This search asks which of 9 crystals that contain lithium has a maximum zone-centre phonon frequency without LO shift of 711 cm⁻¹, within 20 cm⁻¹. We calculate the maximum zone-centre phonon frequency without LO shift with PBEsol in VASP 6.6.1, one candidate at a time. From earlier calculations, the volume per atom of every candidate is known:

```
candidate  structure  volume per atom (Å³)
LiOsO3           R3c                  9.74
LiFeN         P6_3mc                 10.46
LiScO2      P4_12_12                 12.79
LiGe2N3       Cmc2_1                 11.07
NaLiTa2O6       Cmmm                 11.62
LiCuCl2       Pmn2_1                 19.25
Li3In          Fm-3m                 17.73
LiInO2      P6_3/mmc                 13.50
Li3AlH6          R-3                  8.52
```

For crystals that contain lithium, earlier results link a larger volume per atom to a lower maximum zone-centre phonon frequency without LO shift in most cases, and the choice of the next candidate follows this trend.

NaLiTa2O6 comes first and gives a maximum zone-centre phonon frequency without LO shift of 904 cm⁻¹.

Since the value is too high, we move to a larger volume per atom and calculate LiScO2 (12.79 Å³), which yields 693 cm⁻¹.

This crystal reaches the target of 711 cm⁻¹ within the tolerance, and the search stops.